This search goes through 13 crystals of space group Imm2 looking for a volume per atom of 25.1 Å³ within 0.5 Å³. The volume per atom of each candidate comes from a separate GFN1-xTB calculation in tblite.

We already have the mean atomic mass of all candidates. Here it is:

| candidate | mean atomic mass (u) |
|---|---|
| Ga5SbAs4 | 77.0 |
| Cu3I2Br | 87.4 |
| NbW3S8 | 75.1 |
| Al4GaIn2P7 | 44.6 |
| AlIn4P5 | 64.1 |
| Al6GaAs6N | 49.7 |
| Al5B2P7 | 26.7 |
| Si4Ge4SnC | 53.4 |
| TaSi4Ge4C | 59.6 |
| B7SbN8 | 19.3 |
| AlGa4SbAs4 | 72.7 |
| ZrSi4C5 | 26.4 |
| Al4GaAs2P3 | 42.0 |

For crystals of space group Imm2, earlier calculations suggest that mean atomic mass and volume per atom tend to rise together. The choice of the next candidate follows this trend.

We start with Al5B2P7, which gives 18.6 Å³. Since we fell short, the next choice is Al6GaAs6N, with a higher mean atomic mass of 49.7 u. Its result is 20.1 Å³. We need to go up, so we try AlGa4SbAs4, whose mean atomic mass of 72.7 u is higher. The calculation gives 24.5 Å³. The last two results, joined by a straight line, point to a mean atomic mass near 75.8 u. Running NbW3S8, whose mean atomic mass of 75.1 u is the nearest among those left, gives 16.9 Å³. For NbW3S8, the value went the wrong way despite the rule of thumb. The mean atomic mass does not tell the whole story. Since we fell short, the next choice is Cu3I2Br, with a higher mean atomic mass of 87.4 u. Its result is 28.0 Å³. A straight line through the last two results puts the target at a mean atomic mass of about 84.2 u. Of the candidates left, Ga5SbAs4 comes nearest with 77.0 u, and it gives 25.0 Å³. The result lies within the tolerance, which makes this crystal the answer.